For La4Pb3 (I-43d), the share of Pb replaced by Sn is varied until the calculated lattice parameter a equals 9.7603 Å within 0.0050 Å. All runs use PBEsol in VASP. Calculations are available only at the settings 0, 16.7, 66.7, 83.3 and 100 %.

A first calculation at 100 % gives a value of 9.6675 Å. The result of the first run, made at an end of the range, is too low. Only settings on one side are left, and 66.7 % comes next, giving 9.6989 Å. A linear estimate from the last two results places the target near 2 %. The closest setting that can be used is 0 %, and it yields 9.7637 Å. This is close enough to the target of 9.7603 Å, and the search stops.